**A target minimum direct gap among crystals that contain germanium**

Which of 13 crystals that contain germanium has a minimum direct gap of 0.76 eV, within 0.02 eV? We answer this one candidate at a time. Each calculation uses LDA in FLEUR. The geometry of each crystal was first relaxed with r2SCAN+rVV10. The table below lists the known mean atomic mass of each candidate.

| candidate | mean atomic mass (u) |
|---|---|
| GeSnBi4Te8 (C2/m) | 146 |
| GeBiSbTe4 (R3m) | 131 |
| GeSe (Pnma) | 76 |
| Ge2Bi2Te5 (P-3m1) | 133 |
| Ge3PbSe4 (Pm) | 93 |
| Ge4TeSe2S (Pm) | 76 |
| GeTe (Pnma) | 100 |
| GeBi2Te4 (R3m) | 143 |
| GeS (Pnma) | 52 |
| Ge2Sb2S5 (P-3m1) | 61 |
| Ge4Te2SeS (Pm) | 82 |
| Ge2SeS (Pmn2_1) | 64 |
| GeSn3Se4 (Pm) | 93 |

We limit the rule to crystals that contain germanium. For these, earlier results show that a higher mean atomic mass mostly means a smaller minimum direct gap. The next candidate is chosen accordingly.

We start with GeSnBi4Te8. The result is 0.49 eV. Too low. The next candidate needs a lower mean atomic mass. We take GeTe, at 100 u. The result is 0.54 eV. The value falls short of the target. We pick a lower mean atomic mass. Ge2SeS has 64 u and yields 1.00 eV. A straight line through the last two results puts the target at a mean atomic mass of about 83 u. Among those left, Ge4Te2SeS comes nearest, at 82 u. It gives 0.63 eV. The value is too low. We choose GeSe, whose mean atomic mass is lower, at 76 u. It returns 0.76 eV. The result meets 0.76 eV. So this crystal is the answer.